We search 12 crystals that contain silicon for a band gap of 3.358 eV, allowing 0.200 eV. The candidates are calculated one after another with PBEsol, using CP2K 2026.2. The geometry of each crystal was taken from a previous relaxation with r2SCAN.

For all candidates, the mean atomic mass is known in advance:

```
candidate   structure  mean atomic mass (u)
Co2PdSi6        P-3m1                  43.6
HfSi2N4          Imma                  41.5
Al3Co4Si           R3                  43.1
Si3GeO8            P2                  23.7
Mg2Si2GeO8       C2/m                  23.5
Si3SnC4            Cm                  31.4
ZnCdSi4O10       Amm2                  28.1
HfTiSiGe       P2_1/m                  81.8
Hf2SiSnO8        Immm                  52.6
TiNiSi4          R-3m                  36.5
Zr2SiGeO8         I-4                  34.3
ZrSiGe2O6      P4/mmm                  36.1
```

Earlier results for crystals that contain silicon show that those with a higher mean atomic mass mostly have a smaller band gap. This guides the choice.

The search starts with ZrSiGe2O6, which gives 0.988 eV. The value falls short of the target, which points to a crystal with a lower mean atomic mass. Mg2Si2GeO8 has 23.5 u, and its calculation gives 3.296 eV. Since this result lies within the tolerance, this crystal is the one sought.